## Screening crystals that contain fluorine for a target band gap

To find a band gap of 7.14 eV within 0.20 eV among 9 crystals that contain fluorine, we calculated the candidates one at a time with PBE in GPAW. The crystal structures were relaxed with r2SCAN before these calculations. The mean atomic mass is already known for every candidate and is listed below.

<table>
<tr><th>candidate</th><th>mean atomic mass (u)</th></tr>
<tr><td>Na3LuF6 (P2_1/c)</td><td>35.79</td></tr>
<tr><td>K2TeOF4 (Cmcm)</td><td>37.22</td></tr>
<tr><td>ZnF2 (P6_222)</td><td>34.46</td></tr>
<tr><td>Sr2OF2 (Cmmm)</td><td>45.85</td></tr>
<tr><td>K2SiF6 (Fm-3m)</td><td>24.47</td></tr>
<tr><td>AlTlF4 (P4/mmm)</td><td>51.23</td></tr>
<tr><td>MgF2 (rutile)</td><td>20.77</td></tr>
<tr><td>SnPbI2F2 (P4mm)</td><td>102.95</td></tr>
<tr><td>Y3CF5 (P-62m)</td><td>41.52</td></tr>
</table>

The choice is guided by earlier results for crystals that contain fluorine, where the band gap is mostly smaller when the mean atomic mass is higher. The first candidate is Sr2OF2, with a band gap of 2.91 eV. That is too low, so next comes a crystal with a lower mean atomic mass: MgF2, at 20.77 u. It gives 7.07 eV. This is the crystal the search was after, found after two runs.